We sought the biaxial strain in the (001) plane at which the strain normal to the plane of NbReSi2Ge2 (Cm) reaches 0.583 %, within 0.060 %, using PBEsol calculations in GPAW 26.7.0. Within this study, runs can be made at -1, -0.5, +0.5 and +1 % and at no other setting.

The first run, at +0.5 %, gives −0.295 %. At this stage the result was too low. It is known that a crystal that is stretched in a plane usually gets thinner across it, so −1 % was chosen next, giving 0.603 %.

After two runs, the setting −1 % gives 0.603 %, which meets the target of 0.583 %. A value of exactly 0.583 % corresponds, by interpolation, to roughly −0.967 %.